We want the pressure at which AlB2N3 (Cmc2_1) has a density of 3.490 g/cm³. A deviation of up to 0.009 g/cm³ is acceptable. The calculations use r2SCAN in VASP. Runs are available only at 0, 4, 8, 12 and 16 GPa.

The first run, at 0 GPa, gives 3.468 g/cm³. At this point the value is too low. A known fact helps here: pressure raises the density. It points the search toward 4 GPa. The value for 4 GPa is 3.515 g/cm³. The target of 3.490 g/cm³ is bracketed by 0 GPa and 4 GPa. There is no setting between these two. Neither result is within the tolerance. We report 0 GPa as closest, with 3.468 g/cm³. A straight line between the two results hits the target at roughly 1.9 GPa.